The task is to find, among 9 crystals of space group Cm, a crystal whose effective hole mass is 0.384 mₑ within 0.020 mₑ. Each candidate is calculated in turn with r2SCAN, using the unnamed code. Earlier calculations give the minimum direct gap of each candidate:

| candidate | minimum direct gap (eV) |
|---|---|
| MgHg5S6 | 0.37 |
| Y2ScAlN4 | 1.61 |
| Y3Al2GaIn2N8 | 1.96 |
| ZnCd2Hg2S5 | 0.86 |
| InAlN2 | 1.62 |
| Cd2HgSeS2 | 0.71 |
| AlGaIn2N4 | 1.11 |
| Al4GaAs5 | 2.21 |
| AlIn6As7 | 0.37 |

Earlier results for crystals of space group Cm show that those with a larger minimum direct gap mostly have a larger effective hole mass. This guides the choice of the next candidate.

Starting with Cd2HgSeS2, the effective hole mass comes out as 0.211 mₑ. The result is too low. With a larger minimum direct gap of 1.11 eV, AlGaIn2N4 is next and gives 0.344 mₑ. This is too low, so the next candidate has a larger minimum direct gap: Y2ScAlN4, at 1.61 eV. It gives 0.648 mₑ. The search ends without a match. From the results so far and the rule that guided the search, the wanted crystal should have a minimum direct gap between 1.11 eV and 1.61 eV. None of the untried candidates falls in that range. The closest result is that of AlGaIn2N4, with 0.344 mₑ.